# Matching a desired maximum zone-centre phonon frequency without LO shift within a set of crystals that contain zinc

This section shows how to search a set of 12 crystals that contain zinc for a maximum zone-centre phonon frequency without LO shift of 305.71 cm⁻¹, within 30.00 cm⁻¹. The maximum zone-centre phonon frequency without LO shift of each candidate is calculated in turn with MACE-MPA-0 in MACE. The following table gives the mean nearest-neighbour distance for every candidate. These values were obtained in earlier calculations.

| candidate | mean nearest-neighbour distance (Å) |
|---|---|
| SrYTaZnO6 (F-43m) | 2.15 |
| Ca2ZnMoO6 (I4/m) | 2.05 |
| ZnSi2GeO7 (C2) | 1.69 |
| ZnBeCdSe3 (P3m1) | 2.40 |
| ZnHg4S5 (R3m) | 2.52 |
| Zn6Te5S (P31m) | 2.55 |
| Zn2Cd2HgS5 (R3m) | 2.46 |
| MgZn2HgS4 (P3m1) | 2.41 |
| ZnGa2GeO6 (P-6m2) | 1.90 |
| Sc2ZnSiO6 (P-6m2) | 1.88 |
| CaHf2ZnO6 (P4/mmm) | 2.21 |
| MgZn2HgO4 (Ima2) | 2.01 |

Earlier results for crystals that contain zinc show that those with a larger mean nearest-neighbour distance mostly have a lower maximum zone-centre phonon frequency without LO shift. We use this trend to guide our choice.

A first calculation is made for Zn6Te5S. The result is 262.36 cm⁻¹. We are below the target, so we look for a smaller mean nearest-neighbour distance. The choice falls on ZnHg4S5, with 2.52 Å, which gives 286.84 cm⁻¹. Its value matches the target of 305.71 cm⁻¹ within the tolerance, so this crystal is the one we sought.